This page follows a search among 8 bismuth-doped crystals that contain selenium for a substitution energy of 1.789 eV, within 0.050 eV. Each candidate gets its own PBEsol calculation in the unnamed plane-wave code.

For each candidate, we already know the change in volume per atom from previous calculations. The table collects these values.

| candidate | crystal structure | defect | change in volume (%) |
|---|---|---|---|
| InCuSe2 | I-42d | Bi-doped, cell of 32 atoms | 1.54 |
| CrNiSe2 | P-3m1 | Bi-doped, cell of 36 atoms | 1.61 |
| Ga4SnSb2Se | I-42m | Bi-doped, cell of 40 atoms | 0.55 |
| MgSe | wurtzite | Bi-doped, cell of 72 atoms | 0.95 |
| MgPbTeSe | R3m | Bi-doped, cell of 28 atoms | −0.01 |
| Pb5TeSeS3 | R3m | Bi-doped, cell of 40 atoms | −0.07 |
| GaCuSe2 | I-42d | Bi-doped, cell of 32 atoms | 2.04 |
| GeSe2 | I-42d | Bi-doped, cell of 48 atoms | 1.37 |

We choose candidates using a trend from earlier results for bismuth-doped crystals that contain selenium: where the change in volume per atom is larger, the substitution energy is mostly higher.

First comes Bi-doped GeSe2, with a result of 1.206 eV. Since the value is too low, we try Bi-doped CrNiSe2, which has a larger change in volume per atom (1.61 %). It gives 1.584 eV. The result is too low. Next comes Bi-doped GaCuSe2, whose change in volume per atom is larger at 2.04 %, and it yields 1.925 eV. After three runs, no remaining candidate has a change in volume per atom between 1.61 % and 2.04 %, which is where the results and the search rule put the wanted crystal. The closest result comes from Bi-doped GaCuSe2, with 1.925 eV.